Searching among crystals that contain lutetium for a crystal with a chosen volume per atom

This search looks among 9 crystals that contain lutetium for a volume per atom of 14.367 Å³ within 0.100 Å³. Each candidate is calculated in turn with MACE-MPA-0+D3(BJ) in MACE.

The table gives the known mean atomic mass of every candidate.

\begin{tabular}{lr}
\hline
candidate & mean atomic mass (u) \\
\hline
Lu4SO5 (C2) & 81.19 \\
LuInSi2O7 (C2) & 41.63 \\
LuYAl2O6 (P-3m1) & 41.38 \\
LuY3O6 (R3) & 53.77 \\
LuAgSeO (I4\_1md) & 94.45 \\
LuScAl2O6 (R3) & 36.99 \\
Lu2Si2O7 (C2/m) & 47.10 \\
LaLuO3 (I4/mcm) & 72.38 \\
Lu3NbO7 (Cmmm) & 66.35 \\
\hline
\end{tabular}

For crystals that contain lutetium, earlier results indicate that volume per atom is mostly larger where mean atomic mass is higher. The search uses this to pick candidates. For the first candidate, LuYAl2O6, the volume per atom comes out at 11.510 Å³. The value lies below the target. A candidate with a higher mean atomic mass is needed. Lu3NbO7, at 66.35 u, gives 12.847 Å³. Too low. Next is Lu4SO5, whose mean atomic mass of 81.19 u is higher, with a result of 14.744 Å³. Joining the last two results by a straight line gives a mean atomic mass of about 78.24 u. LaLuO3, with 72.38 u, is nearest among those left and yields 14.299 Å³. With this result the crystal that was looked for has been found.